This record follows a search for the pressure that brings the minimum direct gap of ScAl2InN4 (P3m1) to 2.783 eV, within 0.007 eV. All runs used HSE06 in the unnamed plane-wave code. The atomic positions and cell shapes were taken from a prior relaxation with PBE. Keep in mind that runs exist for 0, 3, 6 and 9 GPa only.

We start at 3 GPa, which gives 2.736 eV.

The result is below the target. A single run does not tell us the direction, so a second one follows at 6 GPa, giving 2.782 eV.

This meets the target within the tolerance. In total the search took two runs.